This section asks what pressure brings the volume per atom of ScAl2BiO6 (I-42m) to 9.528 Å³. A tolerance of 0.030 Å³ applies, and the calculations use LDA in VASP 6.6.1. No settings other than 0, 2, 4 and 8 GPa can be run.

A first run at 2 GPa gives 9.682 Å³.

The value so far is too high. It is known that pressure lowers the volume per atom. The next run therefore uses 4 GPa, which gives 9.599 Å³.

The value moved toward the target but did not reach it. A run further along, at 8 GPa, gives 9.444 Å³.

Between 4 GPa and 8 GPa there is no further setting to try. The target of 9.528 Å³ lies between their results, yet both miss the tolerance. The nearer result, 9.599 Å³, belongs to 4 GPa. A linear estimate puts the crossing at about 5.8 GPa.